Using r2SCAN+rVV10 in the unnamed code, I searched for the shear strain between [001] and [110] at which SrMoO4 (I4_1/a) has a mean nearest-neighbour distance of 1.9026 Å, within 0.0004 Å. I can only run the calculation at the following settings: 0, +1.5, +3 and +4.5 %.

At 0 %, the first run gives 1.9053 Å.

At the extreme setting used first, the result was too high. I therefore turned to the remaining side and ran +3 %, which gives 1.8996 Å.

Drawing a straight line through the last two points puts the target at about +1.4 %. At +1.5 %, the closest available setting, the result is 1.9023 Å.

This is within the tolerance, so I ended the search here.